Aim: find the biaxial strain in the (10-10) plane at which In4CoAu (R-3m) has a strain normal to the plane of −1.123 %, within 0.200 %, using PBE in VASP 6.6.1. Calculations can be done at -2.4, -1.2, +1.2 and +2.4 % and at no other settings.

First run at −2.4 %: 2.621 %. The current result is too high. This points to −1.2 %, because a crystal that is stretched in a plane usually gets thinner across it, and the run at −1.2 % gives 1.233 %. From the last two runs, a straight line points to about +0.8 %. Running at the nearest setting, +1.2 %, gives −1.127 %. This meets the target of −1.123 % within tolerance, and no further runs are needed.